Runs at different values of the biaxial strain in the (001) plane were performed with LDA in Quantum ESPRESSO 7.5 in order to bring the mean nearest-neighbour distance of ZrSi5N8 (I-4) to 1.7491 Å, within 0.0004 Å. The settings accessible to the calculations are restricted to -1.5, -0.75, 0, +0.75 and +1.5 %.

The first calculation, at 0 %, gives 1.7472 Å. Because stretching a crystal usually moves its atoms apart, and the current value is too low, the search was moved to +1.5 %. There, 1.7518 Å was obtained.

A straight line through the last two results reaches the target at about +0.62 %. The nearest available setting, +0.75 %, gives 1.7494 Å. Since the deviation from 1.7491 Å is within the tolerance, this setting was accepted and the search was terminated after three runs.